This section searches 11 crystals that contain lead for a crystal with an effective electron mass of 0.485 mₑ, to within 0.030 mₑ. Each candidate in turn is calculated in VASP with PBEsol. The table that follows lists the minimum direct gap of each candidate, taken from earlier calculations.

```
candidate	minimum direct gap (eV)
BaSrZrPbO6 (Pmmm)	1.98
PbZrO3 (Pnma)	2.61
TiSnPb2O6 (R3m)	2.66
ZnPbS2 (P6_3mc)	0.90
Pb2TeO5 (C2/c)	2.26
Y2TiPbO6 (R32)	1.65
MgZr2PbO6 (P4/mmm)	2.04
Ba3Hf2PbO9 (P4/mmm)	1.35
Ge3PbO8 (C2/m)	0.33
Ge2Pb3Te5 (R-3m)	0.54
Cs2Pb2BrCl5 (Cmmm)	1.88
```

For crystals that contain lead, earlier results link a larger minimum direct gap to a larger effective electron mass in most cases. The choice of the next candidate follows this rule.

We begin with MgZr2PbO6, which gives 0.340 mₑ.

Being too low, the value points to a larger minimum direct gap. Accordingly, Pb2TeO5 (2.26 eV) is calculated next, giving 0.477 mₑ.

Here the target of 0.485 mₑ is met, and the crystal in question has been found after two runs.